Task: among 11 films that contain boron, find one with an ionisation energy of 6.7 eV, within 0.1 eV. Method: LDA. Program: VASP. One candidate per run. These calculations start from structures relaxed with another method, PBE.

Earlier calculations give the band gap of each candidate. The table lists them.

```
candidate,crystal structure,film,band gap (eV)
AlB2N3(100),Imm2,4.1 Å,1.1
B7As2P5(110),–,"11 Å, As at the surface",0.2
LiGeBO4(100),I-4,6.8 Å,3.3
BP(10-10),wurtzite,13.9 Å,0.4
LaBO3(010),P2_1/m,10.3 Å,3.7
LiBC(11-20),P6_3/mmc,8.2 Å,1.2
B2PN(11-20),R3m,5.8 Å,1.1
Ca3BN3(110),P4/mmm,5.1 Å,0.9
B7P5N2(110),–,"11 Å, N at the surface",0.3
AlBAs2(110),C2/m,3.5 Å,0.2
AlBN2(11-20),P3m1,8.6 Å,2.7
```

For films that contain boron, earlier results link band gap and ionisation energy. A larger band gap mostly comes with a higher ionisation energy. The choice below follows this. AlBN2(11-20) is calculated first. The ionisation energy is 5.4 eV. The result is too low. Next is a crystal with a larger band gap: LaBO3(010), with 3.7 eV. It gives 6.7 eV. LaBO3(010) gives 6.7 eV. This meets the target of 6.7 eV, after two runs.